For Si3GeO8 (Immm), runs with rigid-ion Morse in LAMMPS 22 Jul 2025 search for the biaxial strain in the (001) plane that brings the density to 4.53 g/cm³, within 0.01 g/cm³. Sampling is restricted to 0, +0.75, +1.5 and +2.25 %, with nothing in between.

The search begins at 0 %, with a result of 4.57 g/cm³. So far the result is too high. Because stretching a crystal usually lowers its density, the search turns to +1.5 %. The run there gives 4.48 g/cm³. From the last two results, a straight line suggests roughly +0.67 %. The nearest choice is +0.75 %, which gives 4.53 g/cm³. The target of 4.53 g/cm³ is met within the tolerance, and the search is complete after three runs.